Here I look among 12 crystals that contain antimony for one with a Young's modulus of 17 GPa within 3 GPa, calculating each candidate in turn with PET-OMat-S in UPET.

The table below shows the volume per atom for every candidate, taken from earlier calculations.

| candidate | structure | volume per atom (Å³) |
|---|---|---|
| Ga2SbAsP2 | Imm2 | 23.70 |
| Sr2VSbO6 | Fm-3m | 13.04 |
| Li2BiSbS6 | R-3 | 22.63 |
| CdFeCoSb2P6O24 | R3 | 13.08 |
| ZnFe2HgSb4 | P-3m1 | 20.82 |
| AlGa2Sb3 | P3m1 | 30.08 |
| GaIn4Sb3P2 | R3m | 31.01 |
| Mn4Sb3As | P-6m2 | 19.12 |
| Al3GaInSb5 | Pm | 31.39 |
| NaCdSb | P4/nmm | 28.44 |
| CrNiSb | P-62m | 16.29 |
| InAuSb2 | P3m1 | 33.07 |

In earlier results for crystals that contain antimony, the Young's modulus is mostly lower when the volume per atom is larger. This tells me which candidate to try.

My first choice is Li2BiSbS6, which gives 23 GPa. The value is too high, so the next candidate is Ga2SbAsP2, with a larger volume per atom of 23.70 Å³. It yields 60 GPa. The value for Ga2SbAsP2 moved the wrong way. The volume per atom is clearly not the only thing that counts, and I continue. To bring the value down I need a larger volume per atom, so I calculate GaIn4Sb3P2 (31.01 Å³) and find 56 GPa. To bring the value down I need a larger volume per atom, so I calculate InAuSb2 (33.07 Å³) and find 19 GPa. InAuSb2 gives 19 GPa, which lies within the tolerance. So the answer is InAuSb2, found in four runs.